Calculations with PBE, carried out in GPAW, were used to determine the strain along [001] under uniaxial stress at which the transverse strain of MgSiO3 (C2/c) equals -0.23 % within 0.05 %. The search is restricted to the computed settings, namely -2, -1, +1 and +2 %.

Starting at -2 %, the value obtained is 0.50 %. As a crystal that is stretched in one direction usually shrinks across it, and the value obtained so far was too high, the search continued with +1 %. The result was -0.24 %. This is within the tolerance, and the search ends here. Between the calculated points, the value of -0.23 % itself corresponds to approximately +0.96 %.